The aim is to find the biaxial strain in the (0001) plane at which AlGaO3 (R-3) has a strain normal to the plane of 0.924 %, to within 0.090 %. Each trial setting is calculated with PBE using VASP 6.6.1. Runs are available at -1.5, -0.75, +0.75 and +1.5 % and at no other settings.

The search opens with a run at +1.5 %, which gives -0.856 %.
The value obtained so far is too low. Since a crystal that is stretched in a plane usually gets thinner across it, the next run uses +0.75 %, which gives -0.433 %.
A straight line through the last two runs reaches the target at about -1.66 %. The nearest available setting is -1.5 %, which gives 0.895 %.
With this result inside the tolerance, we stop after three runs.